We sought the share of Si replaced by Ga at which the density of V3Si (Pm-3n) reaches 6.151 g/cm³, within 0.040 g/cm³, using MACE-MPA-0 calculations in MACE. Only the settings 0, 25, 50, 75 and 100 % are accessible in the present set of runs.

At 75 %, the initial calculation yields 6.592 g/cm³. The value exceeds the target, and with a single run the direction is unknown. At 25 %, a second calculation gives 6.167 g/cm³. The result agrees with the target of 6.151 g/cm³ within the tolerance, so the search stopped here.